### Selecting among crystals of space group Pmc2_1 by minimum optical phonon frequency

This section identifies which of 10 crystals of space group Pmc2_1 reaches a minimum optical phonon frequency of 74.8 cm⁻¹ to within 4.0 cm⁻¹. Each candidate is calculated in turn with PET-MAD-S 1.6 in UPET 0.3.1. The table below gives the known mean atomic mass for every candidate.

| candidate | mean atomic mass (u) |
|---|---|
| ZrPdSi2 | 63.45 |
| ZrHfSi2 | 81.47 |
| Pt2SiPb | 156.36 |
| TiPdSi2 | 52.61 |
| Al2PN | 24.74 |
| ZnCdTe2 | 108.25 |
| Na2SrCdSb2 | 81.59 |
| HfVB2 | 62.76 |
| GaInN2 | 53.14 |
| ZrSiC2 | 35.83 |

Earlier results for crystals of space group Pmc2_1 show that those with a higher mean atomic mass mostly have a lower minimum optical phonon frequency. This guides the choice of candidates.

1. For ZrPdSi2, the first candidate, the minimum optical phonon frequency comes out as 29.5 cm⁻¹.
2. This is below the target, so a crystal with a lower mean atomic mass is next: Al2PN, with 24.74 u. It gives 150.9 cm⁻¹.
3. From the last two results, a linear estimate suggests a mean atomic mass of about 49.01 u. Among the remaining crystals, TiPdSi2 (52.61 u) is closest, and its value is 65.2 cm⁻¹.
4. To raise the result, we select ZrSiC2, with a lower mean atomic mass of 35.83 u. Its value is 118.3 cm⁻¹.

No untried candidate has a mean atomic mass in the interval from 35.83 u to 52.61 u, which is where the results and the search rule locate the wanted crystal. The search therefore stops here. The nearest result was that of TiPdSi2, 65.2 cm⁻¹.